**Screening crystals that contain gallium by maximum zone-centre phonon frequency without LO shift**

The question now is which of 10 crystals that contain gallium has a maximum zone-centre phonon frequency without LO shift of 739 cm⁻¹, to within 20 cm⁻¹. I calculate the maximum zone-centre phonon frequency without LO shift with PET-MAD-S 1.6 in UPET, one candidate at a time. Earlier calculations give me the bulk modulus for each candidate, as follows.

```
candidate	structure	bulk modulus (GPa)
Sc2AlGaN4	R3m	228.81
Ga3Sb2As	Imm2	53.39
Ga3In3AsP5	P3m1	68.62
AlGaWO6	P-42_1m	222.39
GaAgB4C4	P2/m	119.76
AlGa4As4N	R3m	77.71
Al2GaBi3	P3m1	43.90
Ga2In2Bi3P	Pmm2	42.24
YAlGa2N4	Cm	161.02
GaIn2AsP2	Cm	64.78
```

Among crystals that contain gallium, a higher bulk modulus has mostly gone with a higher maximum zone-centre phonon frequency without LO shift in earlier results, so I let that steer the search.

To begin, I calculate Ga2In2Bi3P and obtain a maximum zone-centre phonon frequency without LO shift of 295 cm⁻¹. Since the value lies below the target, I choose a crystal with a higher bulk modulus. This is YAlGa2N4 (161.02 GPa), which gives 744 cm⁻¹. This is near enough to 739 cm⁻¹, and I take this crystal as the one sought.